### Reaching a set density in MgWN2 (P6_3/mmc) by varying the share of Mg replaced by Zn

Which share of Mg replaced by Zn puts the density of MgWN2 (P6_3/mmc) at 10.5 g/cm³, within 0.1 g/cm³? Calculations with PBEsol in VASP 6.6.1 settle it. Runs are only available at 0, 25, 50, 75 and 100 %.

The first run, at 100 %, gives 11.8 g/cm³. The value from the first run, at the edge of the available settings, is too high. That leaves one direction only, and 75 % gives 11.4 g/cm³.

A linear estimate from the last two runs points to about 19 %, so I ran the nearest setting, 25 %: 10.6 g/cm³. That is within the tolerance, so the search stops here.